# Screening of crystals of space group P-4m2 for minimum optical phonon frequency

The search seeks, among 10 crystals of space group P-4m2, one with a minimum optical phonon frequency of 162.79 cm⁻¹ to within 5.00 cm⁻¹, calculating each candidate in turn with PBEsol in VASP.

Earlier calculations provide the bulk modulus for every candidate, as shown below.

```
candidate    bulk modulus (GPa)
YGaN2                     136.9
Nb2Co2SiGe                204.5
TlNiSb2                    46.8
Ba2CdSe2F2                 50.1
YInN2                     122.9
SiSnC2                    174.6
AlTlSb2                    44.0
Al3CuAs2Te2                64.8
MgCd3Te4                   40.2
In3AgSb2Te2                43.5
```

Candidates are selected according to a trend among crystals of space group P-4m2: earlier results show that a higher bulk modulus mostly goes with a higher minimum optical phonon frequency.

The first candidate, Ba2CdSe2F2, gives a minimum optical phonon frequency of 60.90 cm⁻¹.

Too low, so the search turns to a higher bulk modulus, choosing YGaN2 (136.9 GPa), which gives 161.31 cm⁻¹.

The search ends with YGaN2, whose value of 161.31 cm⁻¹ meets the target.